At which biaxial strain in the (0001) plane does the volume per atom of W2Mo3N5 (P-6m2) come to 10.117 Å³, within 0.020 Å³? Calculations with PBEsol in VASP are used to answer this. The available settings were limited to -1.6, -0.8, 0, +0.8 and +1.6 %.

The first run, at 0 %, gives 10.001 Å³.

With the value too low, the choice of the next setting follows from the fact that stretching a crystal usually gives it more volume. It is +1.6 %, with a result of 10.217 Å³.

Drawing a straight line through the last two results puts the target at about +0.86 %. Of the available settings, +0.8 % is nearest, and it gives 10.108 Å³.

Here the target of 10.117 Å³ is met within the tolerance, after three runs in total.